## Target lattice parameter a for RbKAu2 (Heusler): a search over pressure

At which pressure does the lattice parameter a of RbKAu2 (Heusler) come to 7.78 Å, within 0.02 Å? Calculations with PBEsol, run in VASP, are used to settle this. Calculations are limited to a fixed set of settings, namely 0, 1, 2, 3 and 4 GPa.

Starting at 0 GPa, the workflow obtains 7.91 Å. The value obtained so far is too high. Because pressure usually shortens the lattice parameters, the search moves to 2 GPa, which gives 7.67 Å. The linear estimate from the last two runs is about 1.1 GPa. Taking the nearest available setting, 1 GPa, the calculation gives 7.77 Å. Since the result falls inside the tolerance, the search is complete after three runs.